The aim here is to find the thickness of a film with (001) faces at which the ionisation energy of BaO (rock salt) reaches 3.120 eV, within 0.004 eV. This is done with calculations using PBEsol in the unnamed plane-wave code. No settings other than 5.5, 8.2, 11 and 13.7 Å can be used in the calculations.

A first run is made at 8.2 Å, and it gives 3.111 eV.

The value is below the target. Since a single run does not show the direction, a second run at 5.5 Å is needed, and it gives 3.020 eV.

The result is further from the target than before. The next run is therefore at 11 Å, on the other side, and gives 3.122 eV.

This is within the tolerance of the target, so the search ends here.